Target: a minimum direct gap of 1.77 eV within 0.06 eV, among 10 crystals of space group R3m. Each candidate is calculated in turn with PBE+D3(BJ) in Quantum ESPRESSO. Structures were relaxed beforehand with PBEsol. Candidates and their known mean atomic mass:

```
candidate,mean atomic mass (u)
MgZnTe2,86
AlIn3N4,53
Zn4CdS5,53
KIO3,43
Al3In2As5,69
Al6GaP7,32
Al2In3P5,55
LiInPI,70
MgZnO2,30
KClO3,25
```

Previous results for crystals of space group R3m mostly pair a higher mean atomic mass with a smaller minimum direct gap, and candidates are chosen accordingly.

The first candidate, MgZnTe2, gives 1.39 eV. Since the result falls short, the next pick has a lower mean atomic mass: LiInPI at 70 u, yielding 1.07 eV. Against the rule of thumb, the result for LiInPI moved away from the target. Mean atomic mass alone does not decide it. Search continues. Since the target is undershot, the next candidate is Al2In3P5, whose mean atomic mass is lower at 55 u, and it returns 1.24 eV. Below the target, so a lower mean atomic mass is tried next. AlIn3N4, at 53 u, gives 0.17 eV. For AlIn3N4 the value went the wrong way, so mean atomic mass is not the only factor. Continuing. Since the result falls short, the next pick has a lower mean atomic mass: MgZnO2 at 30 u, yielding 1.77 eV. This crystal is the one looked for, and the search ends here.